## Screening crystals of space group Pm that contain silicon for a target density

To find a density of 3.90 g/cm³ within 0.20 g/cm³ among 13 crystals of space group Pm that contain silicon, we calculated the candidates one at a time with PBE in VASP. The table below gives the known mean atomic mass of each candidate.

| candidate | mean atomic mass (u) |
|---|---|
| Si | 28.1 |
| Si7C | 26.1 |
| SiC2 | 17.4 |
| RuSi6 | 38.5 |
| TaSi2 | 79.0 |
| Si3C3N8 | 16.6 |
| IrSiO | 78.8 |
| Zr2Si2C | 50.1 |
| MgSiH2O4 | 14.8 |
| Si2Se | 45.0 |
| MgSi3N | 24.5 |
| TiMoSi6 | 39.0 |
| SiC | 20.0 |

In earlier results for crystals of space group Pm that contain silicon, the ones with a higher mean atomic mass have mostly had a higher density too. We use this to pick the next candidate. Starting with Zr2Si2C, we get 5.35 g/cm³. Since that is too high, we pick RuSi6, whose mean atomic mass is lower at 38.5 u. Its result is 3.84 g/cm³. That fits, so the search stops with this crystal.